Finding the share of Zn replaced by Mg that gives Zn2SiGeN4 (P2_1) a target lattice parameter c

The aim here is to find the share of Zn replaced by Mg at which Zn2SiGeN4 (P2_1) has a lattice parameter c of 6.583 Å, within 0.009 Å, using PET-OMat-S calculations in UPET. Calculations can be carried out only at 0, 25, 50, 75 and 100 %, so any answer is restricted to these settings.

The search begins with a run at 50 %. The result is 6.496 Å. Too low. A single run cannot indicate the direction of change, so we try 100 % next, which gives 6.584 Å. With this value inside the tolerance, the workflow finishes. By interpolation, the setting giving exactly 6.583 Å is about 99.4 %.